For ZrTi3N4 (C2/m), we need the strain along [001] under uniaxial stress at which its density comes to 5.882 g/cm³ within 0.004 g/cm³. We find it with PBE runs in VASP 6.6.1. Only the settings -1.5, -0.75, 0, +0.75 and +1.5 % are available for runs.

We start at 0 % and obtain 5.872 g/cm³.

Next comes -0.75 %, chosen because stretching a crystal usually lowers its density and the value so far is too low. This run gives 5.893 g/cm³.

The search ends without a match. Between the neighbouring settings -0.75 % and 0 % the results bracket 5.882 g/cm³, but both miss the tolerance. 0 % comes closest at 5.872 g/cm³. Interpolating linearly, the target would be reached at about -0.36 %.